Among 10 crystals of space group Cm, the search looks for one whose band gap comes to 1.243 eV, give or take 0.030 eV, calculating candidates one by one with HSE06@PBE in GPAW 26.7.0. Before these calculations, the crystal structures had been relaxed with a different method, PBE+D3(BJ). Each candidate comes with a known mean atomic mass, collected in the table below.

```
candidate     mean atomic mass (u)
Al6TeSe2S3                   45.30
Hf2Se3S                     104.33
Mo4SeS7                      57.27
Ga3In3TeSe5                  89.67
Ga4Te2SeS                    80.64
Zr2Se3S                      75.24
Al2GaInTeSe3                 75.38
In3TeSeS                     97.18
GaIn5Te2Se4                 101.24
W3MoSe4S4                    90.97
```

The choice is guided by a trend seen in earlier results for crystals of space group Cm: those with a higher mean atomic mass mostly have a smaller band gap. The calculation begins with GaIn5Te2Se4 and returns 0.552 eV. Since the value is below the target, the search moves to a crystal with a lower mean atomic mass, namely Zr2Se3S (75.24 u), which gives 0.902 eV. On a linear estimate from the last two results, the target lies at a mean atomic mass near 49.91 u. Al6TeSe2S3, with 45.30 u, is the closest of the remaining crystals and gives 1.933 eV. Being too high, the result points towards a higher mean atomic mass, so Mo4SeS7 is tried next. Its mean atomic mass is 57.27 u, and it yields 1.215 eV. The result sits close enough to the target to settle the matter, and the search ends with this crystal after four runs.